Adjusting the share of Al replaced by Ga to reach a set volume per atom in Al2Te5 (C2/m)

Using r2SCAN+D3(BJ) in the unnamed plane-wave code, we determined the share of Al replaced by Ga required for the volume per atom of Al2Te5 (C2/m) to equal 32.11 Å³ within 0.02 Å³. Runs are available at 0, 25, 50, 75 and 100 % and at no other settings.

We began at 100 %, which yielded 32.06 Å³. The result at the limiting setting was too low, which left a single direction open for the search. The value obtained with 50 % was 32.28 Å³.

Since the target falls between the values obtained at 50 % and 100 %, we chose 75 %, which lies between them, and obtained 32.17 Å³. No setting met the tolerance. The target of 32.11 Å³ lies between the results for 75 % and 100 %, which are neighbouring settings, but neither result is close enough. The nearer of the two is 100 %, with 32.06 Å³, and linear interpolation between them places the target at about 89 %.